# Searching crystals of space group Imm2 for a given effective electron mass

Target: an effective electron mass of 0.155 mₑ, within 0.010 mₑ. Candidates: 11 crystals of space group Imm2. Each is calculated in turn with LAK in VASP. The crystal structures were relaxed beforehand with PBEsol. Earlier calculations give the band gap of each candidate:

```
candidate	band gap (eV)
AlIn2N3	1.289
GaIn4As3P2	1.050
In5As3P2	0.970
ZrHfTiSiO8	2.853
ZnCdHgSe3	0.903
Al3SbAs2	1.641
MgZn2O3	2.196
Al2In5As6P	1.240
MgZn2Se3	2.791
AlGa2N3	3.376
Mg3TeSeS	2.855
```

In earlier results for crystals of space group Imm2, band gap and effective electron mass mostly rise together. A candidate with a larger band gap is therefore expected to have a larger effective electron mass. First: In5As3P2. Result: 0.067 mₑ. Too low. Next comes Al2In5As6P, with a larger band gap of 1.240 eV. Result: 0.086 mₑ. A straight line through the last two results puts the target at a band gap of about 2.221 eV. MgZn2O3 comes nearest among those left, at 2.196 eV, and gives 0.279 mₑ. Linear estimate: a band gap of about 1.582 eV. Nearest remaining candidate: Al3SbAs2, at 1.641 eV. Result: 0.354 mₑ. Contrary to the guide, Al3SbAs2 moves the result away from the target. Other factors besides the band gap matter here. The search continues. Since the value is too high, AlIn2N3 is tried next for its smaller band gap of 1.289 eV. It gives 0.155 mₑ. The result lies within the tolerance, so this is the crystal being sought.